The task: find the strain along [001] under uniaxial stress at which the volume per atom of MgCdW2O8 (P2) comes to 12.22 Å³, within 0.01 Å³. The runs use PBE in VASP. The choice of settings is fixed. Calculations can be done at 0, +1.2, +2.4 and +3.6 %, and at no other values.

At +2.4 %, the first run gives 12.31 Å³. We know that stretching a crystal usually gives it more volume. The current value is too high. This points to 0 % as the next setting. The result is 12.22 Å³. That is close enough to 12.22 Å³. The search stops after two runs.